**Locating the biaxial strain in the (0001) plane at which WMoS4 (P-3m1) attains a prescribed electronic permittivity**

We ask what biaxial strain in the (0001) plane brings the electronic permittivity of WMoS4 (P-3m1) to 12.21, allowing a deviation of 0.01. The answer is sought through calculations with PBE+D3(BJ) in the unnamed code. It should be kept in mind that the available settings are restricted to -0.5, 0, +0.5 and +1 %, and no calculation can be performed between or beyond them.

At +0.5 %, the starting point, the result is 12.26. The value so far lies above the target, but one run alone does not reveal the direction in which to move, so a second is made at +1 %, giving 12.33. A linear estimate from the last two results places the target at about +0.14 %, so the next run is made at 0 %, the closest setting available, and gives 12.20. That is close enough to 12.21, so no further run is needed.